## Search for the pressure that yields a specified band gap in Cl (Cmce)

The pressure at which the band gap of Cl (Cmce) reaches 2.42 eV, within 0.01 eV, is determined from calculations with LDA in FLEUR MaX-R8.1. Structural relaxation was carried out with HSE06+D3 before the calculations reported here. Runs can be carried out at 0, 1.5, 3 and 6 GPa and at no other settings.

The search is started at 0 GPa, which yields 2.53 eV. With the first run placed at the extreme setting and its value too high, all remaining candidates lay on one side. Of these, 1.5 GPa was calculated next and yielded 2.44 eV. The target has not yet been reached in the direction taken, and the search is continued at 6 GPa, where 2.35 eV is obtained. A linear estimate from the last two runs places the target at about 2.5 GPa. The calculation is therefore performed at 3 GPa, the closest available setting, and yields 2.42 eV. The result therefore agrees with the target of 2.42 eV within the tolerance, so no further runs were made. In total, four runs were required.